Ge3I4Br2 (P-3m1): solving for the biaxial strain in the (0001) plane that yields a given mean nearest-neighbour distance

We want to find the biaxial strain in the (0001) plane at which Ge3I4Br2 (P-3m1) has a mean nearest-neighbour distance of 2.951 Å, give or take 0.002 Å. The runs use rev-vdW-DF2 in VASP. The set of settings that can be run is fixed to -2, -1, 0, +1 and +2 %.

To begin, we calculate at 0 %. The result is 2.958 Å. So far the value is too high, and stretching a crystal usually moves its atoms apart. That points to -1 % as the next setting, and it gives 2.950 Å. This is within the tolerance of the target, so the search stops here.